## Searching crystals that contain sulfur for a chosen minimum direct gap

One by one, 9 crystals that contain sulfur are calculated with r2SCANh in VASP, with the goal of finding a minimum direct gap of 1.94 eV within 0.10 eV. The geometries were taken from an earlier relaxation with PBEsol.

For every candidate, the mean atomic mass is known in advance and is given in the following table.

| candidate | mean atomic mass (u) |
|---|---|
| CdS (NiAs type) | 72.2 |
| GeSnSeS3 (P1) | 61.1 |
| Sc2Cu2SeS3 (C2) | 49.0 |
| ZnHgS2 (P3m1) | 82.5 |
| Ca2MgS3 (Immm) | 33.4 |
| Ge2SeSO6 (Pm) | 35.2 |
| AlGa2InS6 (R3) | 47.4 |
| Ti3SnS8 (P-4) | 43.2 |
| ScCuTeS (Pmm2) | 67.0 |

Earlier results give a useful pointer here: among crystals that contain sulfur, those with a higher mean atomic mass tend, in most cases, to have a smaller minimum direct gap. The first candidate is Sc2Cu2SeS3, and its minimum direct gap comes out as 2.16 eV. As the value is too high, the next candidate should have a higher mean atomic mass. For GeSnSeS3, with 61.1 u, the calculation gives 2.81 eV. The result for GeSnSeS3 moved away from the target, against the rule of thumb, so the mean atomic mass is evidently not all that matters. The search continues. Since the value is too high, we move to a crystal with a higher mean atomic mass, namely CdS at 72.2 u. Its result is 1.96 eV. Since this result falls within the tolerance, this is the crystal that was sought, found after three runs.